# Crystals that contain cadmium screened for transverse speed of sound

The question is which of 12 crystals that contain cadmium has a transverse speed of sound of 1.529 km/s, within 0.060 km/s. I calculated the transverse speed of sound for one candidate at a time, with PET-OMat-S in UPET.

The volume per atom of every candidate is already known from earlier calculations. I have listed them below.

| candidate | volume per atom (Å³) |
|---|---|
| Cd5TeSe2S2 (I-4m2) | 29.5 |
| Mg2CdC3N6 (C2/m) | 12.0 |
| CdPbAsP (Cc) | 29.5 |
| Hf4CdPt (C2/m) | 20.6 |
| Zn2CdHg3Te3S3 (Cm) | 29.3 |
| Cd3SeS2 (P-3m1) | 21.8 |
| Cd2HgTe2Se (I-4m2) | 34.3 |
| Mg7Cd (P-6m2) | 22.3 |
| Cd4TeSeS2 (Cm) | 29.5 |
| Mn2ZnCd3O6 (Cm) | 15.2 |
| Zn3CdSeS3 (P3m1) | 22.5 |
| Be4CdSe4S (Imm2) | 18.9 |

Earlier results for crystals that contain cadmium show that those with a larger volume per atom mostly have a lower transverse speed of sound. I used that to choose among the candidates.

Mg7Cd came first. Its transverse speed of sound is 2.742 km/s.

That is too high. So the next candidate has a larger volume per atom: Cd2HgTe2Se, at 34.3 Å³. It gives 1.526 km/s.

That settles it, after two runs in total.